We want to find the pressure at which CdP2 (Pna2_1) has a lattice parameter c of 5.086 Å, to within 0.006 Å. The calculations use HSE06 in VASP. Only the settings 0, 1, 2, 3 and 4 GPa can actually be computed here.

Starting at 0 GPa, we obtain 5.200 Å. We are too high at the moment. Recall that pressure usually shortens the lattice parameters. Following that, we try 1 GPa next, which gives 5.169 Å. A linear estimate from the last two points puts the target near 3.7 GPa, so we run at 4 GPa, the closest setting, and get 5.084 Å. This is within the tolerance, and no further runs are needed.